The band gap of HgSe (zinc blende) depends on the thickness of a film with (110) faces. Using RPBE in GPAW, we search for the setting that brings it to 1.3 eV, within 0.1 eV. The geometries entering these calculations come from an earlier relaxation with PBE. Runs are available at 4.4, 6.6, 8.9 and 11.1 Å and at no other settings.

At 11.1 Å, the calculation yields 0.4 eV. An extreme setting was tried first. Its result falls short of the target, which leaves settings on one side only. Next: 8.9 Å, with 0.7 eV. The last step went in the right direction but not far enough, so the next run is made further on, at 6.6 Å. It gives 0.8 eV. The value moved toward the target without reaching it. Continuing in the same direction, 4.4 Å gives 1.3 eV. With this value the target of 1.3 eV is met within the tolerance, and the search is finished.